Can one of 10 crystals of three elements reach a mean nearest-neighbour distance of 2.44 Å? A match within 0.03 Å counts. We test candidates one after another with AM05, run in VASP.

For each candidate, the table shows its known mean atomic mass.

```
candidate  structure  mean atomic mass (u)
MnNi2Sb      Heusler                 73.52
InAuSn        I4/mmm                143.50
GaBP2          P-4m2                 35.62
ZrTaN2        P4/mmm                 75.05
LuPdGe        P6_3mc                118.01
In7CuAu4       P-43m                137.93
ZrNiSi2       Pmn2_1                 51.52
HfTiO4        Pmc2_1                 48.39
PdIrO2          R-3m                 82.66
ScGaN2          R-3m                 35.67
```

Among crystals of three elements, a higher mean atomic mass mostly goes with a larger mean nearest-neighbour distance, according to earlier results. The search uses this to pick the next candidate. First up is GaBP2, with a mean nearest-neighbour distance of 2.10 Å. That is too low. So the next crystal should have a higher mean atomic mass. We pick MnNi2Sb, with 73.52 u. It gives 2.58 Å. A linear estimate points to a mean atomic mass near 62.47 u. The nearest remaining candidate is ZrNiSi2, with 51.52 u. Its result is 2.44 Å. The result is within the tolerance of the target value. This crystal is the answer.